### Thickness of a film with (100) faces needed to reach a target band gap for Cs2SnBrCl5 (I4mm)

Using VASP with r2SCAN, we look for the thickness of a film with (100) faces at which the band gap of Cs2SnBrCl5 (I4mm) comes to 2.86 eV, to within 0.02 eV. Geometries come from an earlier relaxation with PBEsol. Runs are possible only at 3.7, 7.4, 11.1 and 14.8 Å.

Starting at 7.4 Å yields 3.08 eV. That is too high, and one run does not show which way to go, so a second run follows at 11.1 Å. It gives 2.87 eV. The target of 2.86 eV is met within the tolerance, and the search is complete after two runs.